At what strain along [001] under uniaxial stress does the uniaxial stress of Zn3Ni3Sn2 (Pmm2) come to -1.267 GPa, within 0.100 GPa? To answer this, we ran calculations with MACE-MPA-0 in MACE 0.3.16 at a sequence of settings. Only the settings -2, -1, +1 and +2 % were available for runs, and no values between them have been computed.

At -1 %, the first calculation returned -0.575 GPa.
The value obtained so far was too high, and since more stretching needs more tensile stress, the search moved to -2 %, which gave -1.245 GPa.
This lies within the tolerance, so the search ended here after two runs.